**Selecting one of the crystals of space group Pmm2 by its degree of spin polarisation near the Fermi level**

The search looks among 8 crystals of space group Pmm2 for one with a degree of spin polarisation near the Fermi level of 47.0 %, within 2.0 %. Each candidate is calculated in turn with LDA in FLEUR. Structure relaxation was done earlier, with PBE.

For all candidates, the mean atomic mass is known in advance. The values are as follows.

| candidate | mean atomic mass (u) |
|---|---|
| CoAg2Au | 117.91 |
| FeCo3 | 58.16 |
| FeNi2Pt | 92.08 |
| FeNi2Rh | 69.04 |
| Fe2CoNi2Pt3 | 109.16 |
| FeCoPd2 | 81.90 |
| MnFeCo2Ni4 | 57.93 |
| Co2Ni2PdPt3 | 115.86 |

The search was guided by earlier results for crystals of space group Pmm2. In these, the degree of spin polarisation near the Fermi level is mostly higher where the mean atomic mass is higher.

FeCo3 is calculated first. Its degree of spin polarisation near the Fermi level comes out as 23.5 %.

The result is too low. The next crystal, FeNi2Rh, has a higher mean atomic mass of 69.04 u. It yields 5.8 %.

Contrary to the rule of thumb, FeNi2Rh gives a result further from the target. The mean atomic mass does not account for everything. The search continues. Being below the target, this result leads us to Co2Ni2PdPt3, which has a higher mean atomic mass of 115.86 u. The calculation returns 62.7 %.

A linear estimate from the last two results gives a mean atomic mass of about 102.94 u. The closest remaining crystal is Fe2CoNi2Pt3, at 109.16 u. Its result is 45.9 %.

This is the crystal that was looked for. No further crystals were checked.